Finding the strain along [0001] under uniaxial stress at which Si2Ge3Sn (P3m1) reaches a chosen maximum zone-centre phonon frequency without LO shift

This section shows how the strain along [0001] under uniaxial stress needed for a maximum zone-centre phonon frequency without LO shift of 397.26 cm⁻¹ in Si2Ge3Sn (P3m1) can be found by calculation. We accept a deviation of 0.50 cm⁻¹ and use LDA in the unnamed code. It should be kept in mind that runs are possible at -1, -0.5, 0, +0.5 and +1 % and at no other settings.

The first run, at 0 %, gives 393.53 cm⁻¹.
The value is below the target, but one run alone does not show which way to move. A second run at -1 % yields 397.31 cm⁻¹.
This is within the tolerance of the target, so the search ends here after two runs.
An interpolation between the runs suggests that the value of exactly 397.26 cm⁻¹ corresponds to roughly -0.987 %.